For In4AsP3 (Cm), the biaxial strain in the (001) plane is to be found at which the mean nearest-neighbour distance comes to 2.5766 Å ± 0.0005 Å. Each setting is calculated with r2SCAN in VASP. The possible settings for a run are limited to 0, +0.5, +1 and +1.5 %, so the answer has to be found among these values.

Run 1 is made at 0 %. It gives 2.5671 Å. So far the result is too low. It is known that stretching a crystal usually moves its atoms apart. The search therefore continues with +1 %, and the calculation returns 2.5739 Å. Assuming a straight-line dependence through the last two runs, the target would be met at about +1.40 %. At +1.5 %, the nearest available setting, the result is 2.5764 Å. This value satisfies the tolerance, so the protocol stops at this point.